**Strain along [110] under uniaxial stress and the mean nearest-neighbour distance of ZrSiTe (P4/nmm)**

We search for the strain along [110] under uniaxial stress that brings the mean nearest-neighbour distance of ZrSiTe (P4/nmm) to 2.7139 Å within 0.0020 Å, using PET-OMAD-S+D3(BJ) in UPET 0.3.1. The available runs cover -3, -2, -1 and 0 % and no settings in between.

We start at 0 % and obtain 2.7550 Å. The current result is too high, and stretching a crystal usually moves its atoms apart. The search therefore tries -2 % next and obtains 2.7251 Å. From the last two runs, a linear estimate gives about -2.7 %. The closest setting is -3 %, and it gives 2.7130 Å. The result lies within the tolerance, which ends the search after three runs.